The aim here is to find, among 9 crystals of space group P4/nmm, one with a minimum direct gap of 2.1 eV to within 0.1 eV. Each candidate is calculated in turn using LDA in Quantum ESPRESSO 7.5. Before these calculations, all structures were relaxed with rev-vdW-DF2. Each candidate's mean atomic mass is known in advance, as the following table shows.

| candidate | mean atomic mass (u) |
|---|---|
| ZnPtO2 | 73 |
| MgGeO2 | 32 |
| BaGeCl4 | 59 |
| PbO | 112 |
| GePbO2 | 78 |
| PbIF | 118 |
| SrGeCl4 | 50 |
| CaGeCl4 | 42 |
| CaPbCl4 | 65 |

Looking at earlier results for crystals of space group P4/nmm, a higher mean atomic mass usually comes with a smaller minimum direct gap. The search makes use of this.

1. First up is PbIF, which gives 1.6 eV.
2. That is too low, so we turn to a crystal with a lower mean atomic mass: PbO, whose mean atomic mass is 112 u. It gives 2.1 eV.

This is the crystal we were looking for, so the search stops here.